To find the pressure that brings the change in volume per atom of InCdCuO3 (P3m1) to −3.421 % (within 0.400 %), a series of PET-MAD-S 1.6 calculations was run in UPET. Runs are available only at 5, 10, 15 and 20 GPa.

A first calculation at 15 GPa returns −8.890 %. Since the value is too low and the direction is not yet known, a second run was made at 10 GPa. It gives −6.427 %.

A straight line through the last two runs reaches the target at about 3.9 GPa. The nearest available setting is 5 GPa, which gives −3.468 %. Since this is within tolerance, the search ends after three runs.